Calculations with SevenNet-0 in SevenNet 0.13.0 were used to determine at which share of Si replaced by Ge the mean nearest-neighbour distance of ZrHfSi2O8 (I-4m2) comes to 1.8024 Å, within 0.0050 Å. Runs are available at 0, 25, 50, 75 and 100 % and at no other settings, which means the setting in question can only be one of these.

A first calculation at 0 % yields 1.7246 Å.

The first run sat at one end of the available settings, and its value came out too low. That left settings on one side only, so the search moved to 25 %, which gave 1.7480 Å.

A straight line through the last two runs reaches the target at about 83 %, so the nearest available setting, 75 %, is taken next and gives 1.8003 Å.

Since the value is within the tolerance, the search ends at this run, having used three runs in total.